### Which pressure brings the band gap of ZnAg2SnS4 (I-4) to a set value?

The task is to find the pressure at which ZnAg2SnS4 (I-4) has a band gap of 1.713 eV, within 0.007 eV. Calculations with TASK in VASP provide the answer. The structures come from an earlier relaxation with HSE06, not with the method used here. Only the settings 0, 2, 4 and 8 GPa are available for runs.

You start at 0 GPa and obtain 1.657 eV. Since the first run sits at an end of the available range and falls short of the target, the search continues on the one side that is left. The next run uses 4 GPa and gives 1.727 eV. The runs at 0 GPa and 4 GPa enclose the target. The next run, at 2 GPa in between, yields 1.693 eV. No setting reaches the target of 1.713 eV. The neighbouring settings 2 GPa and 4 GPa give results on either side of it, but neither lies within the tolerance. The closer one is 4 GPa, with 1.727 eV. A straight line between the two results crosses the target at about 3.2 GPa.